Task: find which of 11 crystals that contain scandium has a band gap of 2.46 eV, within 0.20 eV. The band gap is calculated for one candidate at a time, with r2SCAN in the unnamed code.

The candidates and their mean nearest-neighbour distance, as found in earlier calculations, are as follows.

| candidate | structure | mean nearest-neighbour distance (Å) |
|---|---|---|
| ScGa2InSe6 | P-3m1 | 2.57 |
| ScAl2InN4 | Pmmm | 2.16 |
| ScInN2 | P-6m2 | 2.16 |
| ScTaPb2O6 | I4/m | 2.13 |
| Sc2GeSe | R-3m | 2.73 |
| ScAlMgO4 | R3m | 1.93 |
| Sc4Ga3N7 | C2/m | 2.10 |
| Sc3GaInN5 | R3m | 2.22 |
| ScZnAlO4 | Imma | 1.96 |
| ScInCdO4 | R3m | 2.11 |
| Sc2Ga2InN5 | C2/m | 2.15 |

Guide for the choice: among crystals that contain scandium, a larger mean nearest-neighbour distance has mostly come with a smaller band gap in earlier results.

ScAlMgO4 is calculated first and gives 5.07 eV. Too high. We choose Sc3GaInN5, with a larger mean nearest-neighbour distance of 2.22 Å. It gives 1.50 eV. By a straight line through the last two results, the target lies near 2.14 Å in mean nearest-neighbour distance. Sc2Ga2InN5 is closest at 2.15 Å. It gives 2.36 eV. That matches the target of 2.46 eV. This is the crystal sought.